# Tuning the mean nearest-neighbour distance of Sr2MoO4 (I4/mmm) by biaxial strain in the (001) plane

The aim is to find the biaxial strain in the (001) plane that gives Sr2MoO4 (I4/mmm) a mean nearest-neighbour distance of 2.1163 Å, to within 0.0006 Å. Runs with PBEsol in VASP settle the question. Runs are available only at the following settings: -3, -1.5, 0, +1.5 and +3 %.

The first run, at +3 %, gives 2.1259 Å. So far the result is too high. It is known that stretching a crystal usually moves its atoms apart, which points the search toward +1.5 %. That run gives 2.1228 Å. Drawing a straight line through the last two results puts the target near -1.6 %. The closest setting on offer is -1.5 %, and it gives 2.1162 Å. This result is close enough to the target of 2.1163 Å, and the search stops after three runs.